The target is an electron affinity of 3.669 eV, with a tolerance of 0.090 eV, and the candidates are 9 films with (010) faces that contain oxygen. Their electron affinity is calculated one by one with PBEsol in CP2K. Structural relaxation had been carried out with PBE before the properties were calculated.

The following table collects the band gap of every candidate, taken from earlier calculations.

```
candidate	crystal structure	film	band gap (eV)
ZrTiN2O(010)	Cc	8.1 Å	1.7
Zr3HfO8(010)	Immm	6.9 Å	3.8
MgWO4(010)	P2/c	11.5 Å	3.5
AlInO3(010)	Cc	12.3 Å	2.0
SnSiO4(010)	Cmmm	6.5 Å	1.6
SiGeO4(010)	Cc	13.3 Å	1.2
SiO2(010)	Cc	13.2 Å	1.7
HfGeO4(010)	Cmmm	10.0 Å	0.7
HfSnO4(010)	Cmmm	6.9 Å	2.4
```

Earlier results for films with (010) faces that contain oxygen indicate that a larger band gap mostly goes together with a smaller electron affinity. The choice of candidates was based on this. As a starting point, SiO2(010) is calculated, giving an electron affinity of 4.939 eV. This is too high, so a crystal with a larger band gap is tried next: MgWO4(010), whose band gap is 3.5 eV. It gives 3.668 eV. This crystal therefore meets the target of 3.669 eV, and no further candidates need to be examined.